### Search for a target band gap among crystals that contain caesium

The search seeks, among 14 crystals that contain caesium, one with a band gap of 1.7 eV to within 0.2 eV, calculating each candidate in turn with TASK in GPAW. All structures are those obtained by prior relaxation with r2SCAN. The table lists the known mean atomic mass of every candidate.

| candidate | structure | mean atomic mass (u) |
|---|---|---|
| CsI | CsCl type | 130 |
| CsCaF3 | cubic perovskite | 46 |
| Cs3TeF | Pm-3m | 109 |
| CsBiTe2 | R-3m | 149 |
| CsPbBr3 | cubic perovskite | 116 |
| CsYHgSe3 | Cmcm | 110 |
| CsPbI3 | P4/mbm | 144 |
| Cs2NaYBr6 | Fm-3m | 86 |
| Cs2AgBiBr6 | Fm-3m | 106 |
| Cs2NaYCl6 | Fm-3m | 59 |
| CsGeI3 | cubic perovskite | 117 |
| Cs3Sb | P6_3/mmc | 130 |
| CsLaS2 | R-3m | 84 |
| Cs3LuBr6 | Fm-3m | 105 |

Earlier results for crystals that contain caesium show that those with a higher mean atomic mass mostly have a smaller band gap, which guides the choice of candidates.

1. Starting with CsCaF3, the result is 10.7 eV.
2. The value is too high. CsPbI3 is calculated next, because its mean atomic mass of 144 u is higher. The result is 2.5 eV.
3. To lower the result, CsBiTe2, with a higher mean atomic mass of 149 u, is calculated next: 1.8 eV.

This crystal meets the criterion, and the search concludes after three runs.